# Adjustment of share of S replaced by Te toward a set bulk modulus for ZnHgSeS (P3m1)

The bulk modulus of ZnHgSeS (P3m1) was to be brought to 44 GPa, within 1 GPa, by choosing the share of S replaced by Te. Each run used PBE in the unnamed code. Runs were possible only at 0, 33.3, 66.7 and 100 %.

Run 1 was made at 33.3 % and gave 48 GPa. Since the result was too high and the direction was not yet known, a run at 0 % was added. It returned 53 GPa. A linear estimate from the last two runs put the target near 60 %. The run at 66.7 %, the closest setting available, gave 44 GPa. This was within the tolerance, and the search for 44 GPa ended after three runs.